Target: formation energy = −2.62 eV/atom ± 0.10 eV/atom. Candidates: 9 crystals of three elements. Method: PBEsol+D3(BJ) in SIESTA, one candidate per run. The table lists the mean nearest-neighbour distance of each candidate as obtained in earlier calculations.

```
candidate,structure,mean nearest-neighbour distance (Å)
Si3Sn3N8,Pm,1.825
Mg4ZnO5,Immm,2.096
Ca4Te3Se,Pm-3m,3.060
Si3GeO8,Cmmm,1.784
GaIn4As5,Imm2,2.556
AlIn2Sb3,I-4m2,2.732
AlIn2P3,P3m1,2.443
Cu3AsS4,Pmn2_1,2.231
GaInAs2,P3m1,2.496
```

For crystals of three elements, earlier results indicate that the formation energy is mostly higher where the mean nearest-neighbour distance is larger. The search uses this as a guide.

1. Starting with AlIn2P3, the calculated formation energy is −0.24 eV/atom.
2. The value is above the target, which calls for a smaller mean nearest-neighbour distance. Si3GeO8, at 1.784 Å, gives −2.57 eV/atom.

This is the crystal sought. The search is complete after two runs.